This work finds, by PET-MAD-S 1.6 calculations with UPET 0.3.1, the biaxial strain in the (0001) plane for which the mean nearest-neighbour distance of Sc2AlInN4 (R3m) equals 2.1871 Å to within 0.0009 Å. Within this study, simulations are restricted to 0, +0.5, +1 and +1.5 %.

The first run, at +1 %, gives 2.1999 Å. Because stretching a crystal usually moves its atoms apart, a result that is too high points to 0 % as the next setting. This run gives 2.1877 Å. This value is within the tolerance, and the search stops here after two runs.